We want a crystal with a maximum zone-centre phonon frequency without LO shift of 728 cm⁻¹, to within 10 cm⁻¹, from a list of 9 crystals of space group R-3m. The calculations, with PBEsol in VASP, go one candidate at a time.

The table below gives the bulk modulus for each candidate, taken from earlier calculations.

\begin{tabular}{lr}
\hline
candidate & bulk modulus (GPa) \\
\hline
CsYTe2 & 30 \\
BaCaF4 & 71 \\
ZrTiO4 & 259 \\
NaSbS2 & 47 \\
CsYF4 & 54 \\
RbYS2 & 47 \\
LiCoSe2 & 63 \\
YGaN2 & 186 \\
TiCrC2 & 309 \\
\hline
\end{tabular}

In earlier results for crystals of space group R-3m, the bulk modulus and the maximum zone-centre phonon frequency without LO shift have mostly risen together, so that a higher bulk modulus meant a higher maximum zone-centre phonon frequency without LO shift. The search follows this trend.

1. For BaCaF4, tried first, the maximum zone-centre phonon frequency without LO shift is 327 cm⁻¹.
2. The result is below the target. Turning to a crystal with a higher bulk modulus, we pick TiCrC2 (309 GPa) and get 732 cm⁻¹.

This is close enough to the target of 728 cm⁻¹, so this crystal is the one the search was looking for, found after two runs.